The task is to bring the strain normal to the plane of SiO2 (P6_422) to 1.54 %, within 0.20 %, by changing the biaxial strain in the (0001) plane. Each run is a PBEsol calculation in VASP 6.6.1. We can only run the calculation at -1.6, -0.8, +0.8 and +1.6 %. No other settings are available.

The first run, at +0.8 %, gives -0.97 %. With the value too low, and knowing that a crystal that is stretched in a plane usually gets thinner across it, we choose -1.6 %. This run gives 1.89 %. The target lies between the results at -1.6 % and +0.8 %. So we try -0.8 %, which lies between them. It gives 0.96 %. We end with the pair -1.6 % and -0.8 %. They are neighbours, and their results lie on either side of 1.54 %. Neither is within the tolerance. The closer one is -1.6 %, at 1.89 %. Along a straight line between the two results, the target would be reached at about -1.30 %.